### Matching a target ionisation energy within films that contain nitrogen

Using PBE in VASP, I calculate the ionisation energy of one candidate at a time, looking among 11 films that contain nitrogen for a value of 5.81 eV within 0.08 eV.

I start from the mean nearest-neighbour distances of the candidates, which earlier calculations provide:

| candidate | crystal structure | film | mean nearest-neighbour distance (Å) |
|---|---|---|---|
| Ga3AlN4(11-20) | P3m1 | 8.0 Å | 1.892 |
| YSc5N6(100) | C2/m | 13.8 Å | 2.241 |
| Ga2InN3(010) | Cm | 10.0 Å | 1.965 |
| CdSiN2(11-20) | R3m | 6.3 Å | 1.821 |
| Sc2AlInN4(010) | C2/m | 7.9 Å | 2.057 |
| Si3N4(0001) | P6_3/m | 4.4 Å | 1.675 |
| AlN(10-10) | wurtzite | 5.4 Å | 1.801 |
| MgZrN2(11-20) | R-3m | 6.4 Å | 2.072 |
| Ta3N5(001) | Cmcm | 20.7 Å | 1.985 |
| MgSiN2(100) | Pna2_1 | 13.3 Å | 1.799 |
| Sc2Al3GaN6(100) | C2/m | 13.6 Å | 2.027 |

I rely on a trend from earlier results for films that contain nitrogen: those whose mean nearest-neighbour distance is larger mostly have an ionisation energy that is lower.

1. I start with MgSiN2(100), which gives 4.78 eV.
2. Below the target, so the next candidate should have a smaller mean nearest-neighbour distance. Si3N4(0001), at 1.675 Å, gives 5.84 eV.

It matches the target of 5.81 eV, and I stop after two runs.